**Finding the biaxial strain in the (010) plane that gives Zr3HfO8 (Pmm2) a wanted volume per atom**

For Zr3HfO8 (Pmm2), we look for the biaxial strain in the (010) plane that brings the volume per atom to 11.76 Å³, within 0.02 Å³. Each setting is calculated with PET-OMat-S, using UPET. The available settings are 0, +1, +2 and +3 %. Runs at other values are not possible.

Run 1 is at +3 %. It gives 11.91 Å³. Current value: too high. Because stretching a crystal usually gives it more volume, the search moves toward +2 %. Result: 11.77 Å³. With this, the target 11.76 Å³ is met within the tolerance. The search is complete.